We look for the pressure at which CoSi2 (fluorite) has a Fermi velocity of 7.873 ×10⁵ m/s, within 0.020 ×10⁵ m/s, using LDA in CP2K 2026.2. Keep in mind that runs can be done only at 0, 5, 10 and 15 GPa.

The search begins with a run at 0 GPa, which gives 7.589 ×10⁵ m/s. An extreme setting was used first, and the result was too low. The remaining candidates all lie on one side of it. Next is 5 GPa, with a result of 7.733 ×10⁵ m/s. A straight line through the last two runs reaches the target at about 9.9 GPa. The nearest available setting is 10 GPa, which gives 7.859 ×10⁵ m/s. This is within the tolerance, so the search ends here.